Target: a density of 7.367 g/cm³, within 0.300 g/cm³, among 14 crystals that contain tin. Calculations are PBEsol in the unnamed plane-wave code, one candidate per run. For each candidate I already have the mean atomic mass:

```
candidate	mean atomic mass (u)
Au3SnSb2 (Cmmm)	159
Pt2SnBi (P-6m2)	179
LiAg2Sn (Pm-3m)	85
Ge5Sn2Pb3 (R3m)	122
Ge2SnO6 (C222)	40
SnO2 (Pbca)	50
AgSn (NiAs type)	113
Si2Ge3Sn (Imm2)	65
InPd6Sn (Fm-3m)	109
Si3Ge4Sn (Cm)	62
InAgSn (R3m)	114
Sc4Au4Ge3Sn (P-43m)	109
Si8Sn3C (Cm)	49
ZrNi2Sn (P6_3/mmc)	82
```

I go by a trend among crystals that contain tin: a higher mean atomic mass usually comes with a higher density.

The first candidate is Sc4Au4Ge3Sn, and its density comes out as 8.848 g/cm³. To bring the value down I chose ZrNi2Sn, whose mean atomic mass of 82 u is lower. Its result is 8.734 g/cm³. That is too high, so next is a crystal with a lower mean atomic mass: Si3Ge4Sn, at 62 u. It gives 4.465 g/cm³. To bring the value up I chose Si2Ge3Sn, whose mean atomic mass of 65 u is higher. Its result is 4.648 g/cm³. Stopping the search. By the guiding rule and what I have computed, the mean atomic mass of the crystal I am after should sit between 65 u and 82 u. None of the remaining candidates lies there. Closest so far: ZrNi2Sn, at 8.734 g/cm³.